At which biaxial strain in the (0001) plane does the maximum lasting d-shell moment of CoAg (R-3m) reach 1.51 μB, within 0.01 μB? We answer this with PBEsol+DMFT calculations in w2dynamics 1.1.5 on the bands of Quantum ESPRESSO 7.5. The crystal structures were relaxed beforehand with a different method, PBEsol. DMFT describes the paramagnet at 600 K. Keep in mind that runs are possible only at -0.8, 0, +0.8 and +1.6 %.

We start at -0.8 % and obtain 1.43 μB. The first run used a setting at one end of the range, and its value came out too low. That leaves only settings on one side, so the next run uses 0 %, which gives 1.47 μB. Drawing a straight line through the last two points, we expect the target at about +0.80 %. At +0.8 %, the nearest setting we can use, the result is 1.51 μB. With 1.51 μB at +0.8 %, we are within range of 1.51 μB, and the search ends after three runs.

The following table summarises the runs discussed so far, from first to last.

```
strain (%),max. lasting moment of a d shell (μB)
-0.8,1.43
0,1.47
0.8,1.51
```